Finding the strain along [110] under uniaxial stress that gives WMoO6 (P4mm) a wanted volume per atom

At which strain along [110] under uniaxial stress does the volume per atom of WMoO6 (P4mm) reach 14.393 Å³, within 0.008 Å³? We answer this with SevenNet-l3i5 calculations in SevenNet. Keep in mind that runs can be done at -2.4, -1.6, -0.8 and 0 % and nowhere in between.

Start with 0 %: the result is 14.545 Å³. The current value is too high. Since stretching a crystal usually gives it more volume, we choose −0.8 %, and the result is 14.485 Å³.

A straight line through the last two runs reaches the target at about −2.03 %. The nearest available setting is −2.4 %, which gives 14.389 Å³. 14.389 Å³ at −2.4 % meets the target. In total we needed three runs.